Which biaxial strain in the (0001) plane gives Zr2Nb6C3N5 (P3m1) the mean nearest-neighbour distance we want?

At which biaxial strain in the (0001) plane does the mean nearest-neighbour distance of Zr2Nb6C3N5 (P3m1) reach 2.2512 Å, within 0.0020 Å? I answer this with PBE calculations in Quantum ESPRESSO 7.5. You can choose among -3, -1.5, 0, +1.5 and +3 %, since these are the settings at which runs can be done.

The first calculation is at 0 %. It gives 2.2657 Å. The current result is too high. I use the fact that stretching a crystal usually moves its atoms apart to choose the side, and run -1.5 %. The result is 2.2523 Å. This meets the target of 2.2512 Å within the tolerance, and the search stops.